Calculations with PBE in the unnamed plane-wave code determine the biaxial strain in the (001) plane that brings the density of AlGa3P4 (Amm2) to 3.51 g/cm³ within 0.01 g/cm³. The available settings are limited to -2, -1, 0, +1 and +2 %.

At -2 % the value is 3.66 g/cm³. It is known that stretching a crystal usually lowers its density. With the value too high, this favours 0 %, which gives 3.58 g/cm³. By a straight line through the last two runs, the target lies at about +1.8 %. Run at +2 %, the nearest available: 3.50 g/cm³. The search is complete after three runs, as this result lies within tolerance.